Choice of biaxial strain in its plane for a target minimum direct gap of Hf3TeS5 (single layer)

We search for the biaxial strain in its plane that brings the minimum direct gap of Hf3TeS5 (single layer) to 2.643 eV, within 0.020 eV, using HSE06@PBE calculations in GPAW. All structures had been relaxed with PBE before these calculations. Only the settings 0, +1.5, +3 and +6 % are accessible to the calculations.

At +1.5 %, the first run yields 2.460 eV. This is too low, and one run does not show which way to go. A second run at +6 % gives 2.657 eV. This lies within the tolerance, and the search is complete.